There are 15 crystals of four elements to choose from, and the aim is a transverse speed of sound of 4.24 km/s, within 0.10 km/s. Each candidate's transverse speed of sound is computed separately at the SevenNet-l3i5 level in SevenNet 0.13.0. The mean atomic mass is already known for every candidate and is listed in the following table.

| candidate | mean atomic mass (u) |
|---|---|
| Ba2SrNb3O9 (P-3m1) | 52.3 |
| Si4Ge3SnC2 (Cm) | 47.3 |
| Ba3Na3Bi2P (P-6) | 103.3 |
| AlCuIrRu (P4mm) | 96.0 |
| Mn4FeNiB4 (C2/m) | 37.8 |
| Mg2SiGeO6 (Cm) | 24.5 |
| BaSn2PbO6 (P4/mmm) | 67.8 |
| AlGaCoPd (P4mm) | 65.5 |
| Gd8Se3SO8 (P-3m1) | 82.7 |
| CaSc2ZrO6 (R3) | 31.7 |
| CrMoSiC (R3m) | 47.0 |
| Hf2SiSnO8 (Immm) | 52.6 |
| ZrSi2Ge2C (Imm2) | 50.8 |
| Na2MnZnO4 (P-6m2) | 28.8 |
| Sc2AlInN4 (Cmmm) | 36.0 |

In earlier results for crystals of four elements, the mean atomic masses and transverse speeds of sound have mostly moved in opposite directions, a higher mean atomic mass usually meaning a lower transverse speed of sound. The selection follows this pattern.

We begin with Si4Ge3SnC2, which gives 2.71 km/s.

The next candidate, Mg2SiGeO6, has a lower mean atomic mass, namely 24.5 u, since the last result was too low. Its value is 4.29 km/s.

The result agrees with the target of 4.24 km/s to within the tolerance, so this crystal is the one required.